At which share of Al replaced by Ga does the band gap of BaAl2O4 (P6_322) reach 5.279 eV, within 0.040 eV? We answer this with HSE06 calculations in VASP. The settings you can choose from are 0, 25, 50, 75 and 100 %, and nothing in between can be run.

Our first run is at 0 %. The result is 5.616 eV.

Our first run sat at the end of the range of settings, and its value came out too high. Only settings on one side remain, so we try 50 % next, which gives 5.266 eV.

That is close enough to the target of 5.279 eV, and we stop after two runs.